Elastic constant C11 across crystals of space group P3m1 that contain antimony: search for a target value

Goal: an elastic constant C11 of 166 GPa (tolerance 2 GPa) among 14 crystals of space group P3m1 that contain antimony. Method: PET-OMat-S in UPET, one candidate per run. For each candidate, the volume per atom from earlier calculations is as follows.

\begin{tabular}{lr}
\hline
candidate & volume per atom (Å³) \\
\hline
In3SbAs2 & 31.945 \\
AlSbAsN & 20.896 \\
CuIrSbAs & 18.560 \\
Al3SbAs2 & 25.684 \\
AlGa2Sb3 & 30.082 \\
Al3Ga2InSb6 & 31.203 \\
Ga3SbAs2 & 25.877 \\
AlIn5Sb3As3 & 31.914 \\
GaB2Sb2As & 19.966 \\
Al3BSbP3 & 20.279 \\
Al6Sb3As2P & 26.289 \\
Al2GaIn3Sb6 & 33.281 \\
Mn3Co2PtSb3 & 17.642 \\
Al6SbAs5 & 24.597 \\
\hline
\end{tabular}

Earlier results for crystals of space group P3m1 that contain antimony link the two properties: a larger volume per atom mostly means a lower elastic constant C11. I pick the candidate accordingly. I started with Ga3SbAs2 and obtained 99 GPa. To bring the value up, I picked Mn3Co2PtSb3, with a smaller volume per atom (17.642 Å³), and got 167 GPa. This crystal is the one I was looking for.